### Finding a crystal with a set Debye temperature among crystals of space group P-3m1

Goal: find, among 10 crystals of space group P-3m1, a crystal whose Debye temperature is 485.4 K give or take 9.0 K. Method: MACE-MPA-0, code: MACE, one crystal per run.

The table below lists the mean atomic mass of each candidate, which is already known.

```
candidate   mean atomic mass (u)
GaInCu2O4                  46.95
NbMnP2                     52.45
Ba3Hf2SnO9                 68.78
CrMoC2                     42.99
TaMnP2                     74.46
VMnP2                      41.96
Pb3SeS2                   127.45
Ba3Hf2TiO9                 64.06
LaScAl2O6                  33.38
PtRu5                     116.74
```

For crystals of space group P-3m1, earlier results show a Debye temperature that is mostly lower where the mean atomic mass is higher. We let this guide which candidate to try.

For Ba3Hf2SnO9, the first candidate, the Debye temperature is 462.6 K. That is too low, so next we take a crystal with a lower mean atomic mass: NbMnP2, whose mean atomic mass is 52.45 u. It gives 529.8 K. The linear estimate says a mean atomic mass of about 63.24 u. We pick Ba3Hf2TiO9, whose mean atomic mass of 64.06 u is the closest available, and obtain 489.9 K. The result lies within the tolerance, so this crystal is the one we wanted.